The task is to find which of 12 crystals with the cubic perovskite structure has a maximum zone-centre phonon frequency without LO shift of 110.6 cm⁻¹, within 9.0 cm⁻¹. Single-candidate runs with SevenNet-0 in SevenNet are used.

The candidates and their mean nearest-neighbour distance, taken from earlier calculations:

| candidate | mean nearest-neighbour distance (Å) |
|---|---|
| KCdF3 | 2.42 |
| ScInO3 | 2.21 |
| ScGaO3 | 2.21 |
| ScFeS3 | 2.35 |
| BaSnO3 | 2.27 |
| TaHgO3 | 2.18 |
| ZrGeO3 | 2.24 |
| InFeO3 | 2.08 |
| YAlO3 | 2.01 |
| BaNbO3 | 2.25 |
| CsPbCl3 | 3.11 |
| PbZrO3 | 2.28 |

Trend for crystals with the cubic perovskite structure from earlier results: larger mean nearest-neighbour distance, mostly lower maximum zone-centre phonon frequency without LO shift. The search follows this trend.

ScFeS3 is taken first. Result: 522.5 cm⁻¹. Above target, so the next choice is CsPbCl3, with a larger mean nearest-neighbour distance of 3.11 Å. It yields 105.0 cm⁻¹. This crystal satisfies the tolerance for the target value 110.6 cm⁻¹, which ends the search after two runs.